Finding the strain along [100] under uniaxial stress that gives MgZn3O4 (Amm2) a target mean nearest-neighbour distance

We want the mean nearest-neighbour distance of MgZn3O4 (Amm2) to come to 1.950 Å, give or take 0.001 Å, and we look for the strain along [100] under uniaxial stress that does this. Each run is a PBEsol calculation in VASP 6.6.1. Keep in mind that runs are possible only at -2, -1, 0, +1 and +2 %.

Our first calculation is at 0 %. It gives 1.944 Å.

At this point the value is too low. Recall that stretching a crystal usually moves its atoms apart. Following this, we move to +1 %, which gives 1.947 Å.

The linear estimate from the two latest results is about +2.0 %. The closest setting to that is +2 %, which gives 1.950 Å.

This matches the target of 1.950 Å within the tolerance, so the search stops after three runs.